At what strain along [100] under uniaxial stress would the density of SrTi2PbO6 (I4mm) reach 6.229 g/cm³, within 0.010 g/cm³? Calculations with PBE in Quantum ESPRESSO were used to find out. Only a fixed set of settings was available for the simulations: -1.5, -0.75, 0, +0.75 and +1.5 %.

The initial run was made at 0 % and gave 6.151 g/cm³. That was too low, and a single run could not show which way to go, so a second run followed at +0.75 %. It gave 6.229 g/cm³. This result fell within the tolerance, so no further runs were needed. In all, the search took two runs.